Among 13 films that contain silicon, we seek one with an ionisation energy of 4.7 eV to within 0.1 eV, calculating the ionisation energy with PBE in GPAW for one candidate at a time.

The candidates are listed below together with their mean nearest-neighbour distance, as obtained in earlier calculations.

| candidate | crystal structure | film | mean nearest-neighbour distance (Å) |
|---|---|---|---|
| SnGeSiC(11-20) | R3m | 7.5 Å | 2.0654 |
| Si2GeC(010) | Cm | 6.9 Å | 1.9888 |
| HfTi2Si3C6(010) | Cm | 14.5 Å | 1.9274 |
| MoSi3C4(11-20) | P3m1 | 6.2 Å | 1.8410 |
| ZrSiO4(001) | I4_1/a | 10.6 Å | 1.7501 |
| Si2GeSnC2(100) | I-4m2 | 3.5 Å | 1.9747 |
| SiSnC2(11-20) | P6_3mc | 5.0 Å | 1.8513 |
| SiO2(110) | rutile | 6.0 Å | 1.7174 |
| BeSiN2(110) | I-42d | 7.2 Å | 1.7066 |
| Si5C(11-20) | P3m1 | 3.6 Å | 2.0452 |
| NbSi2BiO8(100) | I-4m2 | 3.4 Å | 1.7255 |
| HfSiO4(110) | F-43m | 11.7 Å | 1.6876 |
| SiGeN2O(100) | P2_1 | 4.8 Å | 1.6736 |

Among films that contain silicon, previous calculations show that a larger mean nearest-neighbour distance generally accompanies a lower ionisation energy. The selection is informed by this correlation. For the first candidate, MoSi3C4(11-20), the calculated ionisation energy is 4.9 eV. As this exceeds the target, a crystal with a larger mean nearest-neighbour distance is chosen next: SiSnC2(11-20), with 1.8513 Å, which gives 4.7 eV. This crystal thus satisfies the target, and the search ends after two runs in total.